**The elastic constant C12 of crystals that contain aluminium and the search for a given value**

Using MACE-MPA-0+D3(BJ) in MACE, I calculated the elastic constant C12 for one candidate at a time, to find which of 14 crystals that contain aluminium reaches 42.35 GPa within 4.00 GPa. The following table gives the mean nearest-neighbour distance of the candidates, taken from earlier calculations.

| candidate | structure | mean nearest-neighbour distance (Å) |
|---|---|---|
| Al3GaO6 | R-3 | 1.8698 |
| Al2CS | P3m1 | 2.0184 |
| AlInP2 | P-4m2 | 2.4232 |
| Al3In2As3P2 | R3m | 2.4549 |
| AlIn3Bi4 | P3m1 | 2.8463 |
| AlGaInAs3 | P3m1 | 2.4791 |
| Al2Ga2InSb5 | R3m | 2.6681 |
| AlSb | wurtzite | 2.6575 |
| Ce2AlGaO6 | R-3 | 2.0078 |
| Y2AlIn2N5 | R-3m | 2.2945 |
| Al3Ga2As3P2 | R3m | 2.4041 |
| Al2CdTe4 | spinel | 2.7907 |
| GaAlP2 | P3m1 | 2.3621 |
| AlInO3 | R-3 | 1.9373 |

For crystals that contain aluminium, earlier results indicate that the elastic constant C12 is mostly lower where the mean nearest-neighbour distance is larger. The choice of candidates followed this.

I began with Al2CS, whose elastic constant C12 came out as 101.53 GPa.

As the value was too high, I moved to AlInP2, whose mean nearest-neighbour distance of 2.4232 Å is larger. It gave 44.54 GPa.

The search can stop here, as this crystal matches the target value, 42.35 GPa.